The target is a Debye temperature of 253.2 K, within 9.0 K, among 10 crystals of space group Cm. Calculations with SevenNet-l3i5 in SevenNet 0.13.0 were done for one candidate at a time. Values of the volume per atom from earlier calculations are available for all the candidates and are listed in the table.

| candidate | volume per atom (Å³) |
|---|---|
| La4B2N2O3 | 14.57 |
| Al5CuIr | 15.08 |
| AlGa5AsN5 | 13.12 |
| Al2B2SbAs3 | 19.49 |
| Si5Ge3Sn4 | 27.36 |
| MgZnCd4O6 | 15.32 |
| Ga4InSb5 | 30.93 |
| SnSiO3 | 13.74 |
| ScAlGa2O6 | 11.28 |
| Al5NiCu | 14.50 |

Previous results indicate that, for crystals of space group Cm, those with a larger volume per atom tend to have a lower Debye temperature. I used this to select the candidates. The search started with AlGa5AsN5, giving a Debye temperature of 468.3 K. Since the result is too high, I moved to Si5Ge3Sn4, whose volume per atom is larger at 27.36 Å³, and this gives 248.7 K. The result is within the tolerance of the target, which means this is the crystal being looked for. The search took two runs.